# Target band gap for SiGe5N8 (Pm) and the strain along [010] under uniaxial stress that yields it

The band gap of SiGe5N8 (Pm) depends on the strain along [010] under uniaxial stress. Which strain along [010] under uniaxial stress gives 4.021 eV, within 0.003 eV? HSE06@PBE calculations in GPAW are used to find out. The crystal structures come from an earlier relaxation with PBEsol. Runs are available only at -1, -0.5, 0, +0.5 and +1 %.

Run 1 at 0 % gives 4.006 eV. Too low. A second run at +0.5 % shows which way to go. It gives 3.975 eV. Moving in that direction does not help. At -0.5 %, on the other side, the result is 4.021 eV. This meets the target of 4.021 eV. No further runs.